Screening of crystals of space group R3m for a target volume per atom

To identify a crystal with a volume per atom of 10.816 Å³ (tolerance 0.700 Å³) among 17 crystals of space group R3m, LDA calculations were run in SIESTA 5.4.2 for one candidate at a time.

For all candidates, the mean atomic mass had been determined previously. The values are listed below.

| candidate | mean atomic mass (u) |
|---|---|
| BiSbSe3 | 114 |
| NbMoS4 | 53 |
| MgCuPCl | 39 |
| In5AsP4 | 77 |
| GaInBi2 | 151 |
| Ga7As5P2 | 66 |
| WTeSe | 130 |
| Al4GaN5 | 25 |
| Sc4GeC2 | 39 |
| InSbTe2S | 105 |
| ZnFeTe2 | 94 |
| Al2Cd3O6 | 44 |
| MgZn2In2O6 | 44 |
| In5Sb2As2P | 100 |
| InBBi2 | 136 |
| InAuIN | 113 |
| Ga2TeSe2 | 85 |

Earlier results for crystals of space group R3m had shown a tendency for those with a higher mean atomic mass to have a larger volume per atom as well, and the search made use of this.

1. Starting with Ga7As5P2, we obtained 21.653 Å³.
2. As the last result was too high, the search moved to a lower mean atomic mass and took Al4GaN5 (25 u), giving 10.422 Å³.

With this result, the crystal that was looked for had been found.